**Finding a wanted mean nearest-neighbour distance among crystals of space group P-6m2**

I used vdW-DF-C09 in SIESTA 5.4.2 to find which of 15 crystals of space group P-6m2 reaches a mean nearest-neighbour distance of 2.7999 Å. The tolerance was 0.0400 Å, and each run covered one candidate.

Below is the mean atomic mass of each candidate, known before the search.

```
candidate  mean atomic mass (u)
Al2SeS                       41
AlBP2                        25
MgAl2SiO6                    20
TaNbW2Se8                   106
B2SbN                        39
AlN                          20
VCrS4                        39
In3Au8Bi                    177
NbWS4                        67
AlBPN                        21
MgGa2SiO6                    29
NbCoSe4                      78
ReSnS4                       72
CdSnTeSe                    109
B2AsN                        28
```

I went by a trend seen in earlier results for crystals of space group P-6m2. Those with a higher mean atomic mass mostly have a larger mean nearest-neighbour distance.

Al2SeS came first. Its mean nearest-neighbour distance is 2.4021 Å. The value is too low. Next came NbCoSe4, with a higher mean atomic mass of 78 u. That gives 2.5046 Å. The result is below the target. I moved to a crystal with a higher mean atomic mass, CdSnTeSe with 109 u. It comes out at 2.7783 Å. That settles it, after three runs in total.